SiC (zinc blende): finding the share of Si replaced by Mo that gives a target density

This study searches for the share of Si replaced by Mo that brings the density of SiC (zinc blende) to 4.26 g/cm³, to within 0.20 g/cm³, using PBE calculations in VASP 6.6.1. Runs can be performed at 0, 25, 50, 75 and 100 %, and at no settings in between.

We start at 100 %, where the calculation yields 6.97 g/cm³.

The opening run sat at one end of the available settings, and the value it produced was too high. The remaining candidates all lie on one side, so 50 % comes next. Its result is 5.18 g/cm³.

A linear estimate from the last two results places the target near 24 %, so the next run is at 25 %, the closest available setting. It yields 4.15 g/cm³.

Since this falls within the tolerance, the search is finished.